To find the strain along [110] under uniaxial stress for which the volume per atom of Ca3PbO (Pm-3m) is 22.468 Å³ (within 0.020 Å³), I ran a series of PBEsol calculations in VASP. Only -1, 0, +1 and +2 % can be used as settings.

A first run at 0 % results in 22.172 Å³. I found the value to be too low. As stretching a crystal usually gives it more volume, the next setting to try was +1 %, and it gave 22.319 Å³.

Drawing a straight line through the two most recent results puts the target at roughly +2.0 %. The nearest setting I can use is +2 %. It gives 22.470 Å³. This falls within the tolerance, which ends the search after three runs.